# Screening of films with (110) faces that contain nitrogen for a given band gap

Among 12 films with (110) faces that contain nitrogen, we searched for one with a band gap of 2.88 eV to within 0.10 eV. Each candidate was calculated in turn with PBE as implemented in VASP 6.6.1.

Previous calculations give the mean nearest-neighbour distance of all candidates. They are summarised in the table that follows.

```
candidate,crystal structure,film,mean nearest-neighbour distance (Å)
Sc2Al2InN5(110),C2/m,11.7 Å,2.01
YSc2GaN4(110),–,"10 Å, Ga at the surface",2.17
HfTi2N3(110),–,"9 Å, Hf at the surface",2.10
ZrN(110),rock salt,6.5 Å,2.18
InN(110),zinc blende,5.3 Å,2.11
YInN2(110),P4/mmm,4.8 Å,2.30
LiPN2(110),I-42d,9.7 Å,1.72
Sc4AlN5(110),I4/mmm,6.7 Å,2.13
BaMg2N2(110),P2/m,10.7 Å,2.18
HfTiN2(110),P4/mmm,8.8 Å,2.12
BN(110),zinc blende,11.5 Å,1.53
LaNO4(110),I4_1/amd,7.5 Å,1.57
```

For films with (110) faces that contain nitrogen, earlier results indicate that the band gap is mostly smaller where the mean nearest-neighbour distance is larger. The choice of candidates follows this trend.

1. The first calculation, for InN(110), gave 0.57 eV.
2. Since the value was below the target, we chose a crystal with a smaller mean nearest-neighbour distance. The choice was LaNO4(110), at 1.57 Å, which gave 3.05 eV.
3. The value was too high. The next candidate, LiPN2(110), has a larger mean nearest-neighbour distance of 1.72 Å, and it gave 2.91 eV.

It is therefore the crystal that was looked for. The search required three runs.